Calculations with rev-vdW-DF2 in CP2K are performed on one candidate at a time to find which of 11 crystals that contain tungsten has a density of states near the Fermi level of 0.335 states/eV per atom, within 0.020 states/eV per atom.

The following table lists the candidates together with their volume per atom, taken from earlier calculations.

| candidate | structure | volume per atom (Å³) |
|---|---|---|
| WMoP2I2 | P-6m2 | 21.7 |
| NbWAsP3 | Cm | 16.1 |
| TaWS4 | P-6m2 | 18.7 |
| ZrWBC | R3m | 11.9 |
| NbWCN | Pmm2 | 10.8 |
| TaW2 | Fmmm | 16.5 |
| NbW2 | Fmmm | 16.5 |
| ZrWS2 | Pmm2 | 16.0 |
| WGe2 | I4/mmm | 15.6 |
| AgW | CsCl type | 16.5 |
| HfWCN | P3m1 | 10.9 |

Earlier results indicate that, within crystals that contain tungsten, the density of states near the Fermi level mostly rises with the volume per atom: those with a larger volume per atom have a higher density of states near the Fermi level. The search was directed on this basis.

For TaWS4, the first crystal calculated, the density of states near the Fermi level comes out as 0.393 states/eV per atom. The value is too high, and TaW2, having a smaller volume per atom of 16.5 Å³, is therefore examined. It gives 0.454 states/eV per atom. The result for TaW2 moved away from the target, contrary to the rule of thumb, so the volume per atom alone does not decide the outcome. The search is nevertheless continued. To lower the result, a crystal with a smaller volume per atom is selected: WGe2 (15.6 Å³). Its calculation yields 0.318 states/eV per atom. This crystal is therefore the one that was sought, and the search was concluded after three runs.